# Selecting a crystal by volume per atom among crystals that contain zinc

Here, 16 crystals that contain zinc are candidates, and the task is to find one whose volume per atom is 15.5 Å³, within 0.6 Å³. Volume per atom is calculated for each in turn with SevenNet-0 in SevenNet 0.13.0.

Each candidate's mean atomic mass is known beforehand and shown in the table below.

```
candidate   structure  mean atomic mass (u)
Zn2SiO4         I-42d                 31.83
MgZn2O3         P-3m1                 33.84
MgZn2CdSe4         Cm                 72.92
CaZnO2           P3m1                 34.36
HfZn3AlGa2       C2/m                 77.29
ZnPb2F6        I4/mmm                 65.97
Sc2ZnSe4       spinel                 67.31
Mg5Zn2O7         C2/m                 26.02
Ca2ZnF6          Immm                 28.84
MnZnS2            R3m                 46.11
ZnCdSn2O4      P4/mmm                 59.90
MgZn2O3            R3                 33.84
ZnCuSe2           R3m                 71.72
K4ZnAs2          R-3m                 53.09
Zn2Al3InO8         Cm                 32.47
ZnNiAg          P-62m                 77.31
```

For crystals that contain zinc, earlier results indicate that the volume per atom is mostly larger where the mean atomic mass is higher, which informs the choice of candidate.

The search begins with MgZn2O3 (P-3m1), which gives 10.0 Å³.

Too low. Next comes K4ZnAs2, whose mean atomic mass is higher at 53.09 u, and it gives 38.3 Å³.

The last two results, joined by a straight line, suggest a mean atomic mass near 37.58 u. Next is CaZnO2 (34.36 u), the closest remaining, with 15.2 Å³.

This matches the target of 15.5 Å³ within the tolerance, and after three runs the crystal sought has been found.